### A search among crystals of space group I4_1/amd for a given formation energy

To find a crystal among 11 crystals of space group I4_1/amd whose formation energy equals -1.630 eV/atom within 0.100 eV/atom, we calculated the formation energy candidate by candidate using HSE06 in VASP. For each candidate, the volume per atom obtained in earlier calculations is given in the table below.

<table>
<tr><th>candidate</th><th>volume per atom (Å³)</th></tr>
<tr><td>SiO2</td><td>8.5</td></tr>
<tr><td>HfSiSe4</td><td>24.3</td></tr>
<tr><td>ZrSiO4</td><td>10.9</td></tr>
<tr><td>ZrSiS4</td><td>21.0</td></tr>
<tr><td>ZrSiSe4</td><td>24.7</td></tr>
<tr><td>CaHfN2</td><td>12.8</td></tr>
<tr><td>MgHfN2</td><td>11.0</td></tr>
<tr><td>HfSiO4</td><td>10.7</td></tr>
<tr><td>HfGeO4</td><td>11.5</td></tr>
<tr><td>HfSiS4</td><td>20.6</td></tr>
<tr><td>HfZnN2</td><td>11.3</td></tr>
</table>

For crystals of space group I4_1/amd, a larger volume per atom has mostly been found alongside a higher formation energy in earlier results, which informed the order in which candidates were examined.

The first candidate, HfSiO4, gives a formation energy of -3.386 eV/atom. As the value lies below the target, the search continued with ZrSiS4, which has a larger volume per atom of 21.0 Å³ and gives -1.126 eV/atom. Going by a linear estimate through the last two results, the target lies at a volume per atom near 18.7 Å³. Among the remaining crystals, HfSiS4 is closest with 20.6 Å³, and it gives -1.102 eV/atom. The result for HfSiS4 did not follow the expected trend and moved away from the target, a reminder that the volume per atom is not all that matters. The search went on from there. As the value lies above the target, the search continued with CaHfN2, which has a smaller volume per atom of 12.8 Å³ and gives -1.589 eV/atom. This candidate is accordingly the crystal in question, which brought the search to an end.